**Finding the strain along [001] under uniaxial stress at which In4As3P (P-43m) reaches a set volume per atom**

I search for the strain along [001] under uniaxial stress that gives In4As3P (P-43m) a volume per atom of 28.095 Å³ (tolerance 0.010 Å³), calculating with AM05 in SIESTA. The settings available to me are 0, +0.75, +1.5 and +2.25 %, and no others.

Run 1, at 0 %, gives 28.003 Å³. Stretching a crystal usually gives it more volume. With the current value too low, that points me to +0.75 %, and the run there gives 28.059 Å³.

A straight line through the last two runs reaches the target at about +1.23 %. The nearest available setting is +1.5 %, which gives 28.120 Å³. No setting reaches 28.095 Å³ within the tolerance. The neighbouring settings +0.75 % and +1.5 % give results on either side of it, but neither is close enough. The closest is +1.5 %, at 28.120 Å³. A straight line between the two results reaches 28.095 Å³ at about +1.19 %.